This study searches for the biaxial strain in the (010) plane that brings the maximum zone-centre phonon frequency without LO shift of TaNbCN (Pmm2) to 651.92 cm⁻¹, to within 2.00 cm⁻¹, using PBEsol calculations in the unnamed code. Runs can be performed at -1.2, 0, +1.2 and +2.4 %, and at no settings in between.

Starting from 0 %, the first result is 635.10 cm⁻¹.
The value is below the target. Since one run alone does not indicate the direction, a second calculation follows at +1.2 %, yielding 618.66 cm⁻¹.
A straight line through the last two runs reaches the target at about -1.2 %. The nearest available setting is -1.2 %, which gives 650.74 cm⁻¹.
That value is close enough to the target of 651.92 cm⁻¹, and no further runs are needed.

Each run mentioned above appears in the table that follows, in the order in which it was performed.

```
strain (%)  max. phonon at Γ, no LO shift (cm⁻¹)
0                                         635.10
1.2                                       618.66
-1.2                                      650.74
```